Here we search among crystals. There are 12 crystals of space group P3m1 to choose from. We want a density of 5.07 g/cm³ (within 0.20 g/cm³). Each calculation uses UPET with PET-MAD-S 1.6 and covers one candidate.

The mean atomic mass needs no new calculation. Here are the known values for all candidates.

| candidate | mean atomic mass (u) |
|---|---|
| TaNbAs2 | 105.9 |
| SnPbSeS | 109.2 |
| Al2Ga5Ge | 59.4 |
| TaVGe | 101.5 |
| Al2PN | 24.7 |
| Cd2HgTe3 | 134.7 |
| Ga3AlAs4 | 67.0 |
| Al3In3PN5 | 43.9 |
| Hf2Si6Ge3C5 | 50.2 |
| GaBP2 | 35.6 |
| LiCuBrCl | 46.5 |
| Zn2HgS3 | 71.3 |

Among crystals of space group P3m1, a higher mean atomic mass mostly goes with a higher density. This guides our choice.

1. Our first calculation is for TaNbAs2. It gives 9.36 g/cm³.
2. Since the value exceeds the target, the next candidate should have a lower mean atomic mass. This is Al3In3PN5, at 43.9 u, which yields 5.08 g/cm³.

That is our crystal. In total we made two runs.